The task is to find, among 10 crystals that contain chromium, one with a formation energy of −1.828 eV/atom within 0.060 eV/atom. Candidates are calculated one by one with PBE in CP2K 2026.2.

The mean nearest-neighbour distance of each candidate is known from earlier calculations and is listed below.

```
candidate  structure  mean nearest-neighbour distance (Å)
Cr3Ge          Pm-3n                               2.3582
CrW4            R-3m                               2.6909
CrN         P6_3/mmc                               2.0159
Cr3Ga2Mo3        R32                               2.4632
Cr2GeC      P6_3/mmc                               2.1396
TiCrCN          Pmmm                               2.0934
Cr2WB3          Amm2                               1.9984
CrWO6           P4/n                               1.7235
CrMoO6        P4/mmm                               1.8497
MnCr3GaSn       P4mm                               2.5107
```

The search is guided by a trend seen in earlier results for crystals that contain chromium: where the mean nearest-neighbour distance is larger, the formation energy is mostly higher as well.

First comes CrW4. Its formation energy is 0.066 eV/atom.

The value is too high. With a smaller mean nearest-neighbour distance of 1.8497 Å, CrMoO6 is next and gives −1.463 eV/atom.

The result is too high. A crystal with a smaller mean nearest-neighbour distance follows, CrWO6 at 1.7235 Å, and gives −1.791 eV/atom.

This crystal meets the target of −1.828 eV/atom within the tolerance and is the one that was looked for.